For 11 crystals that contain zirconium, the question is which one reaches a band gap of 5.809 eV within 0.200 eV. One candidate after another is calculated with HSE06, using VASP 6.6.1. Structural relaxation preceded the calculations and was carried out with LDA. For all candidates, the mean atomic mass is known already, as listed here.

| candidate | structure | mean atomic mass (u) |
|---|---|---|
| Sr2ZrSnO6 | P4/mmm | 48 |
| Ba6ZrSnO2 | P4/mmm | 107 |
| Zr2HfTiO8 | Pmm2 | 45 |
| ZrPtGe | half-Heusler | 120 |
| ZrSnO4 | Cmmm | 46 |
| ZrTi2Pb3O9 | Pmm2 | 64 |
| Sr2ZrHfS4O2 | C2/m | 61 |
| ZrO2 | P4_2/nmc | 41 |
| ZrTiSe4 | I-4m2 | 76 |
| Zr6TiTe2 | P-62m | 94 |
| ZrHf2TiO8 | P-42m | 52 |

For crystals that contain zirconium, earlier results indicate that the band gap is mostly smaller where the mean atomic mass is higher. This trend guides the choice. For the first candidate, ZrHf2TiO8, the band gap comes out as 5.201 eV. Because the last result is too low, Zr2HfTiO8 is chosen next for its lower mean atomic mass, 45 u. It yields 4.293 eV. The rule of thumb fails for Zr2HfTiO8, whose result moved away from the target, indicating that the mean atomic mass does not account for everything. More candidates follow. A lower mean atomic mass is needed after this low result, and ZrO2, at 41 u, is calculated next, giving 5.715 eV. This crystal is therefore the one sought, and the search ends.